## Setting the band gap of WSeS (R3m) by adjustment of number of layers

For WSeS (R3m), the number of layers is varied until the calculated band gap equals 1.015 eV within 0.090 eV. All runs use PBE+D3(BJ) in GPAW 26.7.0. Only the following settings can be evaluated: 1, 2, 3 and 4 layers.

At 1 layer, the initial run gives 1.788 eV.
The opening run was placed at the end of the range and returned a value above the target. This leaves candidate settings on one side only. The run at 3 layers follows and yields 0.492 eV.
With the target enclosed by the values at 1 layer and 3 layers, the search continues at 2 layers, which yields 1.061 eV.
This is within the tolerance of the target, and the search ends.